At which strain along [0001] under uniaxial stress does the transverse strain of RbLaS2 (R-3m) come to 0.166 %, within 0.040 %? Calculations with PBEsol, performed in VASP 6.6.1, are used to answer this. Calculations are available only at the following settings: -1.6, -0.8, +0.8 and +1.6 %.

A first calculation at +1.6 % yields −0.353 %. With the result too low, the next setting is chosen on the side indicated by physics: a crystal that is stretched in one direction usually shrinks across it. The run at −0.8 % returns 0.188 %. This meets the tolerance, and the search is complete after two runs. If interpolated between the runs, exactly 0.166 % would correspond to approximately −0.702 %.